To find the biaxial strain in the (001) plane giving Ni3PdSi2Sn2 (Pm) a volume per atom of 14.92 Å³ (tolerance 0.01 Å³), a series of PET-OMAD-S calculations was run in UPET 0.3.1. Permitted settings for the runs: -1.5, -1, -0.5 and 0 %.

The search starts at -0.5 %, with a result of 14.97 Å³. So far the value is too high. It is known that stretching a crystal usually gives it more volume. The next setting is therefore -1.5 %, which gives 14.88 Å³. A linear estimate from the last two points puts the target near -1.06 %. The run at -1 %, the closest available setting, gives 14.92 Å³. The deviation from the target is within the tolerance, which ends the search.